Finding the share of Pb replaced by Hg that gives PbTe (rock salt) the wanted density

At which share of Pb replaced by Hg does the density of PbTe (rock salt) reach 8.686 g/cm³, within 0.080 g/cm³? I ran r2SCAN calculations in VASP to find out. For this check, the available settings are 0, 25, 50, 75 and 100 %, so the answer has to come from one of those.

First run at 75 %: 9.123 g/cm³. That's too high, and one run doesn't show which way to go, so the next is at 100 %. It gives 9.624 g/cm³. The last two runs, joined by a straight line, hit the target at roughly 53 %. 50 % is the nearest setting I can use, and it gives 8.661 g/cm³. That is within the tolerance, so the search stops here.